At which biaxial strain in the (0001) plane does the band gap of YCuO2 (R-3m) reach 4.408 eV, within 0.004 eV? We answer this with B3LYP calculations in VASP. Before these calculations, all structures had been relaxed with PBEsol. The available settings are 0, +0.8, +1.6 and +2.4 %. No other settings can be run.

The first run, at 0 %, gives 4.461 eV. The first run used a setting at one end of the range. Its result was too high. Only settings on one side remain, so the next run uses +0.8 %. It gives 4.438 eV. A straight line through the last two runs reaches the target at about +1.84 %. The nearest available setting is +1.6 %. It gives 4.411 eV. This is within the tolerance, so the search ends.

The following table gives every run in sequence.

| strain (%) | band gap (eV) |
|---|---|
| 0 | 4.461 |
| 0.8 | 4.438 |
| 1.6 | 4.411 |